For InP (wurtzite), the aim is an electron affinity of 3.95 eV, within 0.03 eV, by adjusting the thickness of a film with (10-10) faces. Each run is calculated with HSE03 in VASP 6.6.1. Before these calculations, the structures were relaxed with PBE. Calculations are available only at 3.6, 7.3, 10.9 and 14.5 Å.

The initial run at 3.6 Å yields 3.35 eV.

The value from the first run, made at an extreme setting, lies below the target. With the search thus confined to one side, 10.9 Å follows and gives 3.93 eV. The result meets the target of 3.95 eV within the tolerance, so the search stops here.